At which pressure does the density of Be (hcp) reach 2.11 g/cm³, within 0.01 g/cm³? This is answered with r2SCAN+rVV10 calculations in VASP. The available settings are limited to 0, 4, 8, 12 and 16 GPa.

The search begins at 0 GPa, with a result of 1.89 g/cm³. The result so far is too low, and pressure raises the density. This points to 4 GPa, which gives 1.95 g/cm³. The last two runs, joined by a straight line, put the target near 14.7 GPa. The run at 16 GPa, the closest setting available, gives 2.11 g/cm³. The result lies within tolerance. Total: three runs.